Question: which share of Mo replaced by Cr gives TiMoN2 (P-6) a volume per atom of 9.541 Å³, to within 0.050 Å³? Runs with UPET at the PET-OMat-S level settle it. The calculations are limited to 0, 33.3, 66.7 and 100 %.

First result: 10.604 Å³, at 0 %.

Since the first run was already at an end of the range and came out too high, all remaining settings lie on one side. 33.3 % is next and gives 10.308 Å³.

The step helped but fell short. A run further on, at 66.7 %, gives 9.957 Å³.

Continuing in the same direction to 100 % gives 9.550 Å³, since the last step was not enough.

That is within tolerance, so no further run is needed. The search took four runs.